Identification of a crystal with a specified minimum direct gap among crystals of space group R3m

This section describes a search among 11 crystals of space group R3m for a minimum direct gap of 2.329 eV, with a tolerance of 0.080 eV. Calculations are performed with LDA in SIESTA 5.4.2, one candidate at a time. Values of volume per atom from earlier calculations are given for each candidate in the following table.

\begin{tabular}{lr}
\hline
candidate & volume per atom (Å³) \\
\hline
AlBiO3 & 10.6 \\
InSbSe3 & 25.4 \\
Mg8Se5S3 & 24.5 \\
MgGaInO4 & 11.5 \\
ScZnGaO4 & 11.0 \\
Sc2SeC & 20.1 \\
ZnInPS & 22.3 \\
ZnAlPS & 19.7 \\
ZnGaPS & 19.6 \\
Sb2TeSeS & 26.5 \\
AlGaIn2N4 & 12.9 \\
\hline
\end{tabular}

Among crystals of space group R3m, earlier results show that the minimum direct gap is mostly smaller where the volume per atom is larger. The candidates are chosen with this in mind. The search starts with InSbSe3, which gives 0.588 eV. The last result falls short of the target. A candidate with a smaller volume per atom is therefore calculated: AlGaIn2N4 (12.9 Å³), which yields 0.539 eV. The result for AlGaIn2N4 moved away from the target, contrary to the rule of thumb, which shows that the volume per atom is not the only factor. The search is continued. A smaller volume per atom is sought in the next candidate because the last result lies below the target. This leads to ScZnGaO4, with 11.0 Å³, which gives 2.620 eV. From the last two results, a linear estimate points to a volume per atom of roughly 11.3 Å³. Among those left, MgGaInO4 is closest with 11.5 Å³. It returns 2.274 eV. This is within the tolerance around the target of 2.329 eV, so this crystal is the one sought. The search is ended after four runs.